**Finding the strain along [001] under uniaxial stress that gives WO3 (P4/ncc) a chosen mean nearest-neighbour distance**

We want to know at which strain along [001] under uniaxial stress the mean nearest-neighbour distance of WO3 (P4/ncc) reaches 1.8311 Å, within 0.0004 Å. We answer this with PET-OMAD-S calculations in UPET. Runs are available at -1.5, -0.75, 0, +0.75 and +1.5 % and at no other settings.

The search opens with a run at 0 %, which gives 1.8329 Å. This is too high. With a single run we cannot tell which direction to move, so a second run is made at −1.5 %. It gives 1.8374 Å. Drawing a straight line through the last two points puts the target near +0.60 %. We run the closest available setting, +0.75 %, and obtain 1.8308 Å. This is within the tolerance, so the search is complete.